At which biaxial strain in the (001) plane does the band gap of ScTaPb2O6 (Pmm2) reach 2.526 eV, within 0.002 eV? This question is answered by calculations with PBEsol in SIESTA. The setup permits calculations at -2, -1, 0, +1 and +2 %, and no other values can be chosen.

A first calculation is made at +1 %. The result is 2.489 eV. The result falls short of the target. With only one run, the direction is not yet known, so -1 % is tried next, giving 2.531 eV.

The target lies between the results at -1 % and +1 %, so the next run is made at 0 %, between them. It gives 2.519 eV. The settings -1 % and 0 % are neighbours, and the target of 2.526 eV lies between their results, but neither result is within the tolerance. The closer of the two is -1 %, with 2.531 eV. A straight line between the two results reaches the target at about -0.6 %.